The question is at which biaxial strain in the (0001) plane the in-plane stress of V3Ga3N8 (P-6) reaches 2.659 GPa, within 0.500 GPa, and PET-OMAD-S calculations in UPET 0.3.1 are used to find it. Runs are only possible at -2, -1, +1 and +2 %, so the answer has to come from one of those settings.

At +2 %, the first result is 5.081 GPa. Because more stretching needs more tensile stress, a result that is too high points toward -1 %. Running that setting gives -2.571 GPa. A linear estimate from the last two results points to roughly +1.1 %. Running at +1 %, the nearest setting to that, gives 2.432 GPa. The run at +1 % gives 2.432 GPa, which satisfies the target, and the search ends after three runs.